At what pressure does the volume per atom of SrRuO3 (I4/mcm) come to 11.620 Å³ (within 0.010 Å³)? To find out, we ran PBEsol calculations in Quantum ESPRESSO. Runs can only be done at the following settings: 0, 1.5, 3 and 4.5 GPa.

Our first run is at 0 GPa, with a result of 11.892 Å³. Running 3 GPa next gives 11.708 Å³. The choice of side comes from the fact that pressure lowers the volume per atom, and the value before it was too high. From a straight line through the last two points, the target should be at roughly 4.4 GPa. At 4.5 GPa, the nearest setting, we get 11.621 Å³. That lands within the tolerance, so we are done after three runs.